**Poisson's ratio of SiC (zinc blende) as a function of biaxial strain in the (001) plane**

The aim is the biaxial strain in the (001) plane giving SiC (zinc blende) a Poisson's ratio of 0.2045, within 0.0030, found by PBEsol calculations in Quantum ESPRESSO. Results are available solely for -3.6, -2.4, -1.2 and 0 %.

Run one, at −3.6 %, gives 0.2098. With the first run at the end of the range already too high, the remaining candidates lie on one side. Of these, −1.2 % comes next and gives 0.1828. Since the target falls between the runs at −3.6 % and −1.2 %, the next run, at −2.4 %, gives 0.1957. The target of 0.2045 lies between the results for the adjacent settings −3.6 % and −2.4 %, neither of which is within the tolerance. The search therefore ends without a match. The nearest result, 0.2098, belongs to −3.6 %, and linear interpolation places the target at about −3.1 %.